## Finding the pressure that gives ZrHfSe2O2 (Pmm2) a target mean nearest-neighbour distance

For ZrHfSe2O2 (Pmm2) we ask which pressure gives a mean nearest-neighbour distance of 2.178 Å within 0.002 Å. The answer comes from a series of PBEsol calculations carried out in VASP. The available settings are 0, 2, 4, 6 and 8 GPa, and no others can be used for a run.

The first run, at 0 GPa, gives 2.219 Å. At this point the value is too high. Recall that pressure usually brings the atoms closer together. Following this, we move to 2 GPa, which gives 2.207 Å. Fitting a straight line through the last two results gives about 6.8 GPa. The next run is at 6 GPa, as close as we can get, and it gives 2.187 Å. Drawing a straight line through the last two points, we expect the target at about 7.8 GPa. At 8 GPa, the nearest setting we can use, the result is 2.178 Å. With this, we are within the tolerance of the target, and no further runs are needed.

The following table summarises the runs discussed so far, from first to last.

```
pressure (GPa)	mean nearest-neighbour distance (Å)
0	2.219
2	2.207
6	2.187
8	2.178
```